We look for the thickness of a film with (11-20) faces that brings the electron affinity of MgZnO2 (R3m) to 3.375 eV, to within 0.010 eV, with HSE06@PBE calculations run in GPAW. Relaxation of the structures had been done earlier, with PBEsol. The available settings are 4.9, 6.5, 8.1 and 9.7 Å, and no others.

The first run, at 4.9 Å, gives 3.158 eV. The first run used an end setting of the range and its result was too low, so only settings on one side remain. The next is 8.1 Å, which gives 3.309 eV.

The value moved toward the target without reaching it. Going further, to 9.7 Å, gives 3.370 eV. The result is close enough to 3.375 eV, and the search ends here.